Here we search for the biaxial strain in the (001) plane that gives TaWMo (Fmm2) an in-plane stress of -5.4 GPa, within 0.8 GPa. Each run is a calculation with EAM in LAMMPS. One practical point before we go on: calculations can be done only at -1.6, -0.8, +0.8 and +1.6 %.

We start at +0.8 % and get 3.3 GPa. The value so far is too high. Since more stretching needs more tensile stress, the next run uses -1.6 %, and it gives -7.5 GPa. With a straight line through the two latest results, we expect the target near -1.13 %. The nearest setting we have is -0.8 %, and there we get -3.6 GPa. Between -1.6 % and -0.8 % there are no other settings to try, and the target of -5.4 GPa falls between their results. Neither result is within the tolerance, though. The best we have is -0.8 %, at -3.6 GPa. A straight-line estimate puts the target at about -1.17 %.